I searched for the pressure at which the band gap of TaVO5 (Pm) comes to 0.776 eV, with a tolerance of 0.009 eV, running PBEsol in GPAW 26.7.0. The crystal structures come from a prior LDA relaxation. My runs are limited to 0, 3, 6 and 9 GPa, with nothing in between.

First I tried 3 GPa. That gives 0.798 eV. This is above the target, but one run isn't enough to know where to go, so the second run was at 6 GPa, giving 0.907 eV. That moves the value the wrong way, so I went to 0 GPa instead. The result is 0.775 eV. That meets the target within the tolerance, after three runs.